Task: among 12 crystals of space group P3m1, find one with a volume per atom of 15.1 Å³ ± 0.5 Å³. Candidates are calculated one by one with LDA in VASP 6.6.1. Candidates and their mean atomic masses, known in advance:

```
candidate    mean atomic mass (u)
Nb3VCN3                     47.96
WSi3C4                      39.52
Si2GeC                      35.20
Co5NiPd2                    70.77
Al3Ga5As5N3                 52.89
NiPdRuSi6                   48.30
GeSeS                       61.22
ZrSi7C8                     23.99
Ga2InN3                     49.38
GaInB2Sb2P2                 63.95
SrMn2BiSb                  105.65
ZnCdAsCl                    72.04
```

In earlier results for crystals of space group P3m1, the volume per atom is mostly larger where the mean atomic mass is higher. This was taken as a guide for the search among crystals of space group P3m1.

1. For ZnCdAsCl, taken first, the volume per atom is found to be 24.3 Å³.
2. The value exceeds the target. A lower mean atomic mass is chosen, that of Si2GeC (35.20 u), giving 14.9 Å³.

This crystal is the one sought, and the search ends here.